Candidates come from a set of 15 crystals that contain platinum, and PET-OMAD-S calculations in UPET give the formation energy of each in turn until one reaches -0.292 eV/atom, within 0.020 eV/atom. The following table gives the mean atomic mass of the candidates, known before the search.

```
candidate      structure  mean atomic mass (u)
NbPt                Pmma                   144
AlAg2Pt2As          P4mm                   118
SrGa3Pt             I4mm                    98
AlPt5P            P4/mmm                   148
Cd3Pt3Sn2             Pm                   145
Ti4PdPt3SiSn3        R3m                   106
TiPt6Si2           P-62m                   142
Cs2PtS2             Immm                   105
LiMgPt6           P4/mmm                   150
PtGe2               Pnnm                   113
YPt5              P6/mmm                   177
Ta2PtW              Ama2                   185
Pt2SnPb7              Cm                   196
LiAl2Pt          Heusler                    64
PtSn2           fluorite                   144
```

The choice follows a trend in earlier results for crystals that contain platinum: where the mean atomic mass is higher, the formation energy is mostly higher as well. The search begins with SrGa3Pt. Its formation energy comes out at -0.686 eV/atom. Since the value is too low, the next choice is LiMgPt6, with a higher mean atomic mass of 150 u. The calculation returns -0.480 eV/atom. The result lies below the target. We move to a higher mean atomic mass and take Ta2PtW (185 u), which yields -0.297 eV/atom. The search therefore ends with this crystal as the one sought.